Goal: a surface energy of 1.74 J/m², within 0.07 J/m², among 9 films that contain scandium. Candidates are run singly with PET-MAD-S 1.6 in UPET.

The mean nearest-neighbour distance of each candidate is known from earlier calculations and is listed below.

```
candidate	crystal structure	film	mean nearest-neighbour distance (Å)
Sc3Al2N5(010)	Immm	8.8 Å	2.104
ScAlInN3(11-20)	P3m1	7.8 Å	2.068
YScAs2(110)	P4/mmm	8.4 Å	2.774
ScBi(001)	rock salt	14.9 Å	2.965
ScAl2InN4(11-20)	P3m1	5.0 Å	1.913
ScAgGe(10-10)	P-62m	15.7 Å	2.691
YScInN3(110)	I4mm	9.3 Å	2.248
ScCd(110)	CsCl type	9.9 Å	3.038
ScVC2(11-20)	R-3m	4.6 Å	2.037
```

The choice is guided by earlier results for films that contain scandium: where the mean nearest-neighbour distance is larger, the surface energy is mostly lower.

The search starts with ScAgGe(10-10): surface energy is 1.52 J/m². The result is below target. Next is Sc3Al2N5(010), with a smaller mean nearest-neighbour distance of 2.104 Å, giving 1.28 J/m². For Sc3Al2N5(010), the result departs from the target despite its mean nearest-neighbour distance. The search goes on. ScAl2InN4(11-20) follows, chosen for its smaller mean nearest-neighbour distance of 1.913 Å. Result: 1.73 J/m². That meets the target within the tolerance. This crystal is the one sought, and the search ends here.